# Worked example: the biaxial strain in the (100) plane at which ZrTi3O8 (C222) reaches a given density

We wish to know the biaxial strain in the (100) plane at which the density of ZrTi3O8 (C222) comes to 4.13 g/cm³, give or take 0.01 g/cm³. Calculations with PET-OMat-S, carried out in UPET 0.3.1, will settle the question. The settings at which a run can be made are -2.4, -1.2, 0, +1.2 and +2.4 %, and none besides.

Starting at 0 %, the result is 4.04 g/cm³. Our value is too low at this stage. Since stretching a crystal usually lowers its density, the next setting to try is -2.4 %, and it gives 4.13 g/cm³. This is within the tolerance, so the search stops here.